Biaxial strain in the (11-20) plane and the in-plane stress of Sr6Li2SbAsO12 (R-3)

The aim is to find the biaxial strain in the (11-20) plane at which the in-plane stress of Sr6Li2SbAsO12 (R-3) reaches −2.874 GPa, within 0.300 GPa. Calculations with PET-OMat-S in UPET 0.3.1 are used to answer this. Because the runs were restricted to -1.6, -0.8, +0.8 and +1.6 %, intermediate settings are not considered here.

The search begins at +1.6 %, where the result is 2.588 GPa. It is known that more stretching needs more tensile stress. With the current value too high, the search therefore continues at +0.8 %, where the result is 1.373 GPa. The last two runs, joined by a straight line, point to roughly −2.00 %. Since −1.6 % is the nearest setting available, it is calculated next and gives −3.067 GPa. That value is acceptable, and the search is complete.